We want to find the share of Re replaced by Os at which Re (hcp) has an entropy at 298 K of 35.09 J/(K·mol of atoms), to within 0.70 J/(K·mol of atoms), using r2SCAN in VASP. Runs are only possible at the following settings: 0, 50, 87.5 and 100 %.

The first run, at 87.5 %, gives 32.22 J/(K·mol of atoms). Because the result is too low and the trend is not yet known, a second calculation follows at 50 %, with 33.82 J/(K·mol of atoms). A straight line through the last two runs reaches the target at about 20 %. The nearest available setting is 0 %, and it gives 37.27 J/(K·mol of atoms). We have to stop here without a match. The settings 0 % and 50 % sit next to each other, and their results bracket the target of 35.09 J/(K·mol of atoms), but both miss it by more than the tolerance allows. The better one is 50 %, at 33.82 J/(K·mol of atoms), and a straight line between them crosses the target near 32 %.